I looked for the biaxial strain in the (0001) plane at which HfSnSe2S2 (P3m1) has a density of 6.22 g/cm³, within 0.02 g/cm³. The runs used PBE+D3(BJ) in VASP. The calculations can only be done at -3.6, -2.4, -1.2 and 0 %, so those are the values to pick from.

First I tried -2.4 %. The result was 6.33 g/cm³. The value so far is too high. We know that stretching a crystal usually lowers its density. So I tried -1.2 % next. It gives 6.22 g/cm³. This lies within the tolerance of the target. The search took two runs.